Our aim was to tune the strain along [110] under uniaxial stress until the mean nearest-neighbour distance of B2AsN (P-4m2) came within 0.001 Å of 1.776 Å. All runs were done in GPAW 26.7.0 with r2SCAN. Only the settings -3, -1.5, 0, +1.5 and +3 % were possible for the runs.

The first run, at 0 %, gives 1.783 Å.

Since stretching a crystal usually moves its atoms apart and our value was too high, it made sense to try −1.5 % next. That run gave 1.776 Å.

We stopped here, since this result is within the tolerance. In total the search took two runs.